Our target is a degree of spin polarisation near the Fermi level of 68.1 %, within 4.0 %, among 8 crystals of two elements. Candidates are calculated one at a time with revTPSS in VASP 6.6.1. The crystal structures had been relaxed with r2SCAN before these calculations. The mean atomic mass of each candidate is already available, as the following table shows.

```
candidate,structure,mean atomic mass (u)
MnCo,CsCl type,56.9
LaCo5,P6/mmm,72.3
LaNi5,P6/mmm,72.1
CoRu3,Pmm2,90.5
TiCo,CsCl type,53.4
CoRu,CsCl type,80.0
VO2,I4_1/amd,27.6
VO2,P4_2/mnm,27.6
```

Earlier results for crystals of two elements show that those with a higher mean atomic mass mostly have a lower degree of spin polarisation near the Fermi level, and we use this to guide the choice among them.

The search starts with CoRu3, which gives 2.2 %. Being below the target, this calls for a candidate with a lower mean atomic mass. TiCo, at 53.4 u, gives 67.6 %. This is within the tolerance of the target value, so this crystal is the one we were looking for, found after two runs.